## Density among crystals of two elements

Which of 10 crystals of two elements has a density of 3.004 g/cm³, within 0.500 g/cm³? The density is calculated with PET-OMat-S in UPET 0.3.1, one candidate at a time.

Already known for all candidates is the mean atomic mass, listed here:

```
candidate,mean atomic mass (u)
Cu3Ru (Fm-3m),72.93
W4N3 (I4/mmm),111.05
MgTi (P4/mmm),36.09
Fe3Pd (P-6m2),68.49
Si4Ge (Imma),36.99
PbS (P6_3/mmc),119.63
W3Mo (R-3m),161.87
NaIn (Fd-3m),68.91
Ni3Au (R-3m),93.26
ZnCu (Fd-3m),64.46
```

Earlier work on crystals of two elements links mean atomic mass to density. A higher mean atomic mass mostly comes with a higher density. The choice of candidates follows this.

NaIn is calculated first and gives 4.356 g/cm³. Since the result is too high, the next choice is ZnCu, with a lower mean atomic mass of 64.46 u. The calculation gives 8.252 g/cm³. ZnCu does not follow the rule of thumb. Its result lies further from the target. The mean atomic mass is clearly not the only factor, and the search goes on. Since the result is too high, the next choice is MgTi, with a lower mean atomic mass of 36.09 u. The calculation gives 3.111 g/cm³. Its result meets the target of 3.004 g/cm³. This crystal is the answer.